## Screening point defects in crystals that contain oxygen for a chosen gap between filled and empty levels

Our goal is a crystal with a gap between filled and empty levels of 4.068 eV, allowing 0.100 eV either way. There are 8 point defects in crystals that contain oxygen to choose from, and each calculation, done with vdW-DF3-opt1 in Quantum ESPRESSO 7.5, covers one of them. For each candidate, the distance to the site's neighbours is known from earlier calculations and is shown in the table.

```
candidate  crystal structure                      defect  mean distance to neighbours (Å)
InGaZnO4                 R3m  Se-doped, cell of 28 atoms                            2.168
PbO2                  rutile                     12.5% C                            2.286
ZnGa2O4               spinel  Bi-doped, cell of 28 atoms                            2.203
Bi2SeO2               I4/mmm  In-doped, cell of 25 atoms                            2.250
SrTiO3      cubic perovskite  Ge-doped, cell of 40 atoms                            1.906
PbO                   P4/nmm  Ge-doped, cell of 32 atoms                            2.067
BaMoO4                I4_1/a   W-doped, cell of 24 atoms                            1.789
HfO2                P4_2/nmc  Te-doped, cell of 48 atoms                            2.167
```

This trend holds for point defects in crystals that contain oxygen in earlier results: a larger distance to the site's neighbours mostly comes with a smaller gap between filled and empty levels. It helps us decide which candidate to try.

Starting with Ge-doped SrTiO3, we get 1.990 eV.

Being below the target, the result points to a smaller distance to the site's neighbours. For W-doped BaMoO4 (distance to the site's neighbours 1.789 Å), the calculation gave 4.051 eV.

That matches the target of 4.068 eV, so the search ends with this crystal.